## Finding the biaxial strain in the (010) plane that gives TiSiO4 (Cmmm) the wanted maximum zone-centre phonon frequency without LO shift

The question is simple to state: what biaxial strain in the (010) plane gives TiSiO4 (Cmmm) a maximum zone-centre phonon frequency without LO shift of 818.2 cm⁻¹, to within 3.0 cm⁻¹? Calculations with PET-OMat-S in UPET 0.3.1 provide the answer. For this question, I am limited to -1.6, -0.8, 0, +0.8 and +1.6 %.

A run at 0 % comes first, and it yields 829.0 cm⁻¹. That is too high, and a single run does not tell me which way to go, so I make a second run at -1.6 %. It gives 859.4 cm⁻¹. If I draw a straight line through the last two results, it meets the target near +0.57 %. I run the closest available setting, +0.8 %, and obtain 817.1 cm⁻¹. That meets the tolerance, and the search is complete.